### Finding the biaxial strain in the (001) plane that gives Al3GaSb4 (P-43m) a chosen volume per atom

Here is our question. At which biaxial strain in the (001) plane does the volume per atom of Al3GaSb4 (P-43m) reach 29.739 Å³, within 0.070 Å³? We answer it with PBE calculations in CP2K 2026.2. Keep in mind that only a few settings are available. They are -2, -1, 0, +1 and +2 %.

We begin at 0 %. The first run gives 30.406 Å³.

The current value is too high. Here the physics helps, since stretching a crystal usually gives it more volume. The next setting is therefore −2 %. It gives 29.711 Å³.

The result is close enough to the target of 29.739 Å³. We can stop the search now.

We can also estimate the exact setting. Interpolating between the runs, exactly 29.739 Å³ is reached at about −1.92 %.